# Tuning the lattice parameter c of YAl2N3 (Cmc2_1) by share of Al replaced by Ga

Aim: to find the share of Al replaced by Ga at which the lattice parameter c of YAl2N3 (Cmc2_1) reaches 5.22 Å, within 0.01 Å. Method: PBEsol calculations in VASP 6.6.1. The available settings are limited to 0, 25, 50, 75 and 100 %, and each run uses one of these.

An initial run at 25 % returns 5.13 Å. The result lies below the target. A single run cannot indicate the direction of change, so a second is made at 0 %, returning 5.10 Å. On a linear estimate the target lies at about 100 %. Of the settings available, 100 % is nearest. It gives 5.22 Å. This is within the tolerance, and the search ends.

The table below records every run in the sequence in which it was made.

| share replaced (%) | c (Å) |
|---|---|
| 25 | 5.13 |
| 0 | 5.10 |
| 100 | 5.22 |